The task: find the strain along [001] under uniaxial stress at which Ba3SrZr2O8 (Amm2) has a band gap of 4.138 eV, within 0.005 eV. We calculate with mBJ in VASP. The structures come from an earlier relaxation with r2SCAN. Runs are available at -1.5, 0, +1.5 and +3 % and at no other setting, so the answer must be one of these.

The first run, at 0 %, gives 4.081 eV. The value lies below the target. A single run gives no direction, so we add a second run at +3 %, which gives 4.135 eV. This result meets the target within the tolerance, and the search ends.